We want to find the thickness of a film with (110) faces at which the minimum direct gap of HfSiO4 (I4_1/amd) reaches 4.2 eV, within 0.1 eV. We answer this with calculations using PBEsol in the unnamed plane-wave code. Only the following settings are possible for the runs: 4.7, 7, 9.3 and 11.6 Å.

We begin with a run at 11.6 Å. It gives 4.6 eV. The search started at one end of the range, and the result was too high. That leaves only the settings on one side. I chose 7 Å for the next run. The result was 4.3 eV. This is within the tolerance, and the search is finished.